The question is at what biaxial strain in the (111) plane the density of SiGe7 (P-43m) reaches 5.06 g/cm³, to within 0.01 g/cm³. It is answered by calculations with Tersoff in LAMMPS. We can run at -1.6, -0.8, 0, +0.8 and +1.6 % and at no other settings.

At 0 % the calculation returns 5.00 g/cm³. Because stretching a crystal usually lowers its density, and the current value is too low, -1.6 % is the setting to try next. It gives 5.13 g/cm³.

The last two runs, joined by a straight line, point to roughly -0.74 %. Running at -0.8 %, the nearest available, gives 5.06 g/cm³. Inside the tolerance, so no further runs are needed. Three runs in all.